Which pressure brings Ca2ZrTiO6 (P4/mmm) to the desired density

Using r2SCAN in VASP, I searched for the pressure at which the density of Ca2ZrTiO6 (P4/mmm) equals 4.239 g/cm³, within a tolerance of 0.020 g/cm³. Runs are possible only at the following settings: 0, 2, 4 and 8 GPa.

At 0 GPa, the first calculation gave 4.121 g/cm³. It is known that pressure raises the density. As the value was too low, the next run used 2 GPa, and the result was 4.166 g/cm³. On a straight line through the two latest runs, the target falls at about 5.2 GPa. The run at 4 GPa, the closest available, gave 4.210 g/cm³. The value moved toward the target without reaching it. Continuing in the same direction, the run at 8 GPa gave 4.293 g/cm³. Neither 4 GPa nor 8 GPa gives a result within the tolerance, although these two settings are neighbours and their results lie on either side of 4.239 g/cm³. Of the two, 4 GPa comes closest with 4.210 g/cm³. Interpolating linearly between them would put 4.239 g/cm³ at about 5.4 GPa.